# Selection of crystals that contain niobium by formation energy

This search looked among 13 crystals that contain niobium for one with a formation energy of −1.0137 eV/atom, within 0.1000 eV/atom. Candidates were calculated one after another using SevenNet-l3i5 in SevenNet. Before the search, the mean nearest-neighbour distance of each candidate was already known from earlier calculations:

| candidate | structure | mean nearest-neighbour distance (Å) |
|---|---|---|
| ZrNbO4 | Pmn2_1 | 2.059 |
| NbW2Mo2 | Cm | 2.705 |
| Nb2CO | R-3m | 2.219 |
| Ca2NbSnO6 | P4/mmm | 2.200 |
| Ba2LaNbO6 | C2/m | 2.212 |
| Zr7NbN8 | C2/m | 2.275 |
| Ta3Nb | Cmmm | 2.865 |
| Sr4NbSbO8 | C2/m | 2.193 |
| Ti3NbAl2C2 | P3m1 | 2.315 |
| LaNbO3 | cubic perovskite | 2.216 |
| NbSi2Ge4Pb | Pm | 2.520 |
| NbSi7C8 | R3m | 1.910 |
| Ti3Nb3Al2C4 | P3m1 | 2.270 |

For crystals that contain niobium, earlier results indicated that the formation energy is mostly higher where the mean nearest-neighbour distance is larger. This was used to pick candidates. The first calculation, for Ca2NbSnO6, gave a formation energy of −2.3461 eV/atom. Since the value was too low, NbSi2Ge4Pb was calculated next, as its mean nearest-neighbour distance of 2.520 Å was larger. The result was 0.1776 eV/atom. A straight line through the last two results put the target at a mean nearest-neighbour distance of about 2.369 Å. Of the crystals left, Ti3NbAl2C2 came nearest (2.315 Å), and it gave −0.7286 eV/atom. The straight line through the two latest results met the target at a mean nearest-neighbour distance of about 2.251 Å, and Ti3Nb3Al2C4, at 2.270 Å, was the nearest candidate left. It gave −0.7208 eV/atom. Contrary to the rule of thumb, Ti3Nb3Al2C4 took the value further from the target. The mean nearest-neighbour distance alone did not decide the outcome, and the search went on. Being too high, this pointed to a crystal with a smaller mean nearest-neighbour distance. The choice was Ba2LaNbO6, with 2.212 Å, and it gave −2.9816 eV/atom. The result was below the target, and the next candidate was chosen with a larger mean nearest-neighbour distance. This was Nb2CO (2.219 Å), which gave −1.0308 eV/atom. This was the crystal that had been looked for, and the search ended after six runs.